Calculations with r2SCAN+D3(BJ) in VASP are carried out at several settings of shear strain between [1-100] and [11-20] in order to determine where the mean nearest-neighbour distance of HfTe2 (CdI2 type) reaches 2.8688 Å, within 0.0005 Å. Runs can be carried out at 0, +0.75, +1.5 and +2.25 % only.

The search begins at 0 %, where the result is 2.8776 Å. At the extreme setting used first, the computed value is too high. The remaining settings lie on a single side, and +1.5 % is taken next. It gives 2.8715 Å.

On a linear estimate from the last two runs, the target lies near +2.16 %. The closest setting available is +2.25 %, and the result there is 2.8685 Å. This is sufficiently close to 2.8688 Å, and the search concludes at this point.